## Target minimum direct gap search in crystals that contain sulfur

Sought here is a crystal among 13 crystals that contain sulfur with a minimum direct gap of 2.16 eV, within 0.10 eV. Values come from r2SCAN in GPAW 26.7.0, one candidate at a time. Listed below is the formation energy for each candidate, taken from earlier calculations.

```
candidate            formation energy (eV/atom)
ZnPbS2 (P3m1)                            −0.675
Zn4SeS3 (Pm)                             −0.960
AlAgSeS (Cc)                             −0.829
CdCu2SiSeS3 (Cm)                         −0.603
Cu2ZnSnS4 (I-42m)                        −0.594
Zn2Cd2TeSeS2 (Amm2)                      −0.745
K3SbS4 (I-43m)                           −1.094
VCu3Se2S2 (Cmm2)                         −0.658
BeS (zinc blende)                        −1.240
Sn4Te2SeS (Pm)                           −0.320
ScCuS2 (P3m1)                            −1.525
Mg3HgTe2S2 (P3m1)                        −1.044
Ge3Sn2Se4S (Cm)                          −0.247
```

For crystals that contain sulfur, a higher formation energy has mostly gone with a smaller minimum direct gap in earlier results. The choice is guided by that.

With Cu2ZnSnS4 as the starting point, the result is 0.35 eV. With the value too low, Zn4SeS3 is tried next for its lower formation energy of −0.960 eV/atom. Result: 2.40 eV. Drawing a straight line through the last two points suggests a formation energy of roughly −0.917 eV/atom, so AlAgSeS (−0.829 eV/atom) is next. It gives 2.11 eV. The search ends here, after three runs: this crystal meets the target, 2.16 eV.